A search of crystals of space group Pm that contain nitrogen by band gap

I used PBE in CP2K to find which of 10 crystals of space group Pm that contain nitrogen reaches a band gap of 3.159 eV. The tolerance was 0.070 eV, and each run covered one candidate. I took structures that had already been relaxed with PBEsol. Below is the mean atomic mass of each candidate, known before the search.

| candidate | mean atomic mass (u) |
|---|---|
| Y2AlBN4 | 34 |
| ZrHf2CN2 | 81 |
| GaIn2N3 | 57 |
| Hf2TiCN2 | 74 |
| GaAs2N3 | 44 |
| Al2GaN3 | 28 |
| Hf2GeN4 | 69 |
| Zr2TaNbC2N2 | 64 |
| YAlN2 | 36 |
| Ge5SnN8 | 42 |

Among crystals of space group Pm that contain nitrogen, a higher mean atomic mass mostly goes with a smaller band gap. That is what earlier results show. It guided my choice here. The first candidate is GaAs2N3. Its band gap comes out as 0.000 eV. The result is below the target. I moved to a crystal with a lower mean atomic mass, Y2AlBN4 with 34 u. It comes out at 0.378 eV. That is too low. So the next candidate has a lower mean atomic mass: Al2GaN3, at 28 u. It gives 3.163 eV. That settles it, after three runs in total.